## Setting the uniaxial strain along z to reach a chosen pressure in Nb (bcc)

This section looks at the pressure of Nb (bcc). We look for the uniaxial strain along z where it equals -1.8 GPa, within 0.3 GPa. All runs use PBE in the unnamed plane-wave code. The runs are limited to -3, -2.5, -2, -1.5, -0.5, +0.5, +1, +2, +2.5 and +3 %.

We start at -2 %. The result is 3.6 GPa. The value so far is too high. We know that stretching a crystal lowers the pressure in it. So the next run used +1 %. It gave -1.6 GPa. This is within the tolerance of the target, so the search ends.